Tuning the density of states near the Fermi level of CoRuMo4 (R-3m) through the pressure

I looked for the pressure at which CoRuMo4 (R-3m) has a density of states near the Fermi level of 1.301 states/eV per atom, within 0.010 states/eV per atom. The runs used PBEsol in VASP 6.6.1. The calculations can only be done at 0, 1.5, 3 and 6 GPa, so those are the values to pick from.

First I tried 0 GPa. The result was 1.398 states/eV per atom. The value from the first run was too high, and that run already used an extreme setting. So the search can only go one way. 1.5 GPa comes next and gives 1.361 states/eV per atom. A straight line through the last two runs reaches the target at about 3.9 GPa. The nearest available setting is 3 GPa. It gave 1.329 states/eV per atom. Right direction, not far enough. I moved on to 6 GPa, and got 1.269 states/eV per atom. Between 3 GPa and 6 GPa there is no other setting. The target of 1.301 states/eV per atom is between their results, yet neither is within the tolerance. So I stop here. The closest is 3 GPa, at 1.329 states/eV per atom. Interpolating gives about 4.4 GPa.